Which of these 8 crystals of space group P6/mmm reaches a formation energy of -0.23 eV/atom, within 0.03 eV/atom? Candidates are calculated singly with LDA in the unnamed code.

Start from volume per atom, known for each candidate from earlier calculations.

```
candidate,volume per atom (Å³)
ThAu2,21.5
ThNi2,17.1
LaZn2,20.7
ThCu2,18.0
PdC6,9.2
CuC6,8.4
CaZn2,19.8
NiC6,7.9
```

For crystals of space group P6/mmm, earlier results show that those with a larger volume per atom mostly have a lower formation energy, so the choice follows volume per atom.

The search begins with CuC6, giving 0.44 eV/atom. The result is above the target, so we move to a larger volume per atom and take ThCu2, at 18.0 Å³. Result: -0.17 eV/atom. By a straight line through the last two points, the target needs a volume per atom near 18.9 Å³. CaZn2, with 19.8 Å³, is closest among the rest and yields -0.28 eV/atom. Solution. To reach -0.23 eV/atom, the wanted crystal would need a volume per atom between 18.0 Å³ and 19.8 Å³, as follows from the results and the search rule. No untried candidate falls in this interval, and the search closes here. The closest value obtained was -0.28 eV/atom, for CaZn2.